Among 10 crystals of space group R3, we look for one with a volume per atom of 24.14 Å³, within 0.40 Å³, calculating each candidate separately with PBEsol in GPAW.

The candidates and their known values of the mean atomic mass are given below.

| candidate | mean atomic mass (u) |
|---|---|
| GaAu4Pb | 177.5 |
| TiAl3O6 | 22.5 |
| GaIn3S6 | 60.7 |
| AlFeBi2Se6 | 97.5 |
| ZnCdSi2O6 | 33.0 |
| TiCu2SnO6 | 39.0 |
| CsKSnH6O6 | 26.2 |
| CsKGeH6O6 | 23.1 |
| NaLiTa2S6 | 58.4 |
| CsKPbH6O6 | 32.1 |

The choice here is guided by earlier results for crystals of space group R3: a higher mean atomic mass mostly comes with a larger volume per atom.

The search begins with CsKSnH6O6. Its volume per atom is 11.34 Å³.

To bring the value up, the search moves to a higher mean atomic mass. With 97.5 u, AlFeBi2Se6 is chosen, and it gives 24.28 Å³.

That matches the target of 24.14 Å³, so this is the crystal that was sought.